Target maximum zone-centre phonon frequency without LO shift of NaAlSi (P4/nmm) reached through the biaxial strain in the (001) plane

Calculations with PET-OMat-S in UPET are used to find the biaxial strain in the (001) plane at which NaAlSi (P4/nmm) has a maximum zone-centre phonon frequency without LO shift of 372.3 cm⁻¹, to within 0.4 cm⁻¹. Calculations are available for 0, +0.75, +1.5 and +2.25 % only.

A first run at 0 % gives 375.4 cm⁻¹. The first run was made at the extreme setting and gave a value that is too high, so only settings on one side remain. The next run, at +0.75 %, gives 372.4 cm⁻¹. The target is thus met within the tolerance after two runs.